# Finding a crystal with a set density among crystals of three elements

This search covers 13 crystals of three elements and looks for a density of 4.523 g/cm³ within 0.300 g/cm³, using r2SCAN as implemented in the unnamed code for one candidate after another. We have the mean atomic mass for all candidates in hand. Here it is.

| candidate | structure | mean atomic mass (u) |
|---|---|---|
| Cd2SeS | R3m | 84.0 |
| LiCu2P2 | I4/mmm | 39.2 |
| ZrGeO4 | P4/nbm | 38.0 |
| YAl2N3 | P-3m1 | 30.8 |
| Zr2TaC3 | P-3m1 | 66.6 |
| Si3Ge4Sn | P3m1 | 61.7 |
| Na5LiS6 | Amm2 | 26.2 |
| TiSnO4 | Cmmm | 38.4 |
| Al2W3Mo3 | R32 | 111.7 |
| MnZn6O8 | Fm-3m | 38.3 |
| Mg6Si2B | P-62m | 23.6 |
| GaIn3N4 | P-43m | 58.8 |
| Cd2HgTe3 | Imm2 | 134.7 |

Among crystals of three elements, a higher mean atomic mass mostly goes with a higher density, according to earlier results. This tells us where to look first.

For Al2W3Mo3, the first candidate, the density is 12.172 g/cm³. That is too high, so next we take a crystal with a lower mean atomic mass: Mg6Si2B, whose mean atomic mass is 23.6 u. It gives 2.228 g/cm³. A straight line through the last two results puts the target at a mean atomic mass of about 43.9 u. Of the candidates left, LiCu2P2 comes nearest (39.2 u), and it gives 4.609 g/cm³. That is close enough to 4.523 g/cm³, and this crystal is the one we were after.